This entry searches for the biaxial strain in the (010) plane at which the band gap of ZnCd3Se4 (Cm) is 1.337 eV, allowing 0.020 eV. GLLB-SC calculations in GPAW supply the values. The structures used here come from earlier relaxations with PBEsol. For reference, the settings that can be run are -2, -1, 0, +1 and +2 %. Values in between cannot be computed directly.

At 0 % the result is 1.569 eV.
The value is too high, but one point does not show the direction. I try +2 % next, which gives 1.328 eV.
The target of 1.337 eV is now met within the tolerance, so the search ends after two runs.
To reach exactly 1.337 eV, the interpolation between runs suggests about +1.93 %.